Which of 11 crystals that contain hafnium has an elastic constant C11 within 20.00 GPa of 118.90 GPa? Candidates are calculated one by one with vdW-DF-cx in SIESTA.

The following values of the mean nearest-neighbour distance come from earlier calculations on the candidates.

| candidate | structure | mean nearest-neighbour distance (Å) |
|---|---|---|
| HfMoN2 | P-6m2 | 2.19 |
| HfN | rock salt | 2.26 |
| HfWN2 | P-6m2 | 2.19 |
| HfPtSi | half-Heusler | 2.63 |
| HfO2 | P4_2/nmc | 2.07 |
| HfNiGe | half-Heusler | 2.52 |
| HfSe2 | CdI2 type | 2.67 |
| HfS2 | CdI2 type | 2.54 |
| Hf3N4 | Fd-3m | 2.11 |
| HfTe2 | CdI2 type | 2.88 |
| HfSiC2 | P-4m2 | 2.00 |

The candidates are crystals that contain hafnium. For such crystals that contain hafnium, earlier results link a larger mean nearest-neighbour distance with a lower elastic constant C11 in most cases. The choice relies on this link.

HfS2 is calculated first and gives 147.19 GPa. The result is too high, so the next candidate has a larger mean nearest-neighbour distance: HfPtSi, at 2.63 Å. It gives 251.92 GPa. For HfPtSi, the result departs from the rule of thumb and moves away from the target. Factors besides mean nearest-neighbour distance play a role here. The search proceeds. To bring the value down, HfTe2 is calculated next, with a larger mean nearest-neighbour distance of 2.88 Å. It yields 89.41 GPa. Since the value is below the target, a crystal with a smaller mean nearest-neighbour distance is chosen next. This is HfSe2 (2.67 Å), which gives 124.62 GPa. With this result the target of 118.90 GPa is met, and the search stops after four runs.